## Finding a crystal with a target mean nearest-neighbour distance among crystals of space group F-43m

Among 12 crystals of space group F-43m, which has a mean nearest-neighbour distance of 2.7315 Å, within 0.0300 Å? To find out, we calculated the mean nearest-neighbour distance of one candidate at a time with PBEsol in GPAW 26.7.0. We list below the mean atomic mass of all candidates, which is known beforehand.

| candidate | mean atomic mass (u) |
|---|---|
| MgZnAgPb | 101 |
| MnAgPtSn | 119 |
| CaLiTl2 | 114 |
| CsRbLiInCl6 | 55 |
| Be4GaRe | 49 |
| MgZnAgGe | 68 |
| ZrHfAlFe | 88 |
| CsKMnH6 | 26 |
| Li2AlAg | 37 |
| InAu4P | 156 |
| BaNaCeNbO6 | 49 |
| MgZnAgSn | 79 |

The choice is guided by earlier results for crystals of space group F-43m: those with a higher mean atomic mass mostly also have a larger mean nearest-neighbour distance. A first calculation for MgZnAgPb gives 2.9848 Å. This is above the target, so we turned to MgZnAgSn, whose mean atomic mass of 79 u is lower. Its result is 2.9223 Å. Too high a value calls for a lower mean atomic mass. The next candidate is CsRbLiInCl6, at 55 u, and it gives 2.7342 Å. With 2.7342 Å, the result for CsRbLiInCl6 is within the tolerance, and the search ends after three runs.